**Finding a crystal with a chosen maximum atomic spin moment among crystals that contain manganese**

Which of 14 crystals that contain manganese has a maximum atomic spin moment of 2.1 μB, within 0.1 μB? We calculate the maximum atomic spin moment for one candidate at a time, using PBE in FLEUR.

Before we begin, it helps to see what is known. Earlier calculations give the following densities of states near the Fermi level for the candidates.

| candidate | DOS within 0.2 eV of the Fermi level (states/eV per atom) |
|---|---|
| MnCrAs2 (P-3m1) | 0.629 |
| MnFeCoNi (Pmmm) | 0.933 |
| MnFeNi2 (Pmmm) | 0.861 |
| MnFe3Pd2Pt2 (P4mm) | 0.677 |
| Mn2FeCuSb2 (R3m) | 0.432 |
| MnAlGa2 (Heusler) | 0.569 |
| MnCuAg2 (P4/mmm) | 0.440 |
| Mn2ZnPt (P4mm) | 0.616 |
| LaMn2Ge2 (I4/mmm) | 0.672 |
| Mn3CoNi4 (Cmmm) | 0.874 |
| MnAlAu2 (Heusler) | 0.408 |
| Mn3Fe2 (I4/mmm) | 1.211 |
| Mn2FeCo (P4/mmm) | 0.997 |
| MnTlNi2 (Heusler) | 0.709 |

In earlier results for crystals that contain manganese, crystals with a higher density of states near the Fermi level mostly show a smaller maximum atomic spin moment. The choice of candidate follows this trend. The first candidate is Mn2FeCo, which gives 2.7 μB. That is too high, so next we pick a crystal with a higher density of states near the Fermi level: Mn3Fe2, at 1.211 states/eV per atom. It gives 2.1 μB. That value is near enough to the target, and we stop here with this crystal.